# Finding the biaxial strain in the (001) plane at which ZrPbS (P4/nmm) reaches a wanted volume per atom

We look for the biaxial strain in the (001) plane at which ZrPbS (P4/nmm) has a volume per atom of 20.8 Å³ (to within 0.1 Å³), using PBEsol in GPAW 26.7.0. Runs can be performed at -4.5, -3, -1.5 and 0 %, but not at any intermediate setting.

The first calculation, at 0 %, yields 21.3 Å³.
Because stretching a crystal usually gives it more volume, a value that is too high points toward -1.5 %. That run gives 20.8 Å³.
The result falls within the tolerance, and no further runs are needed.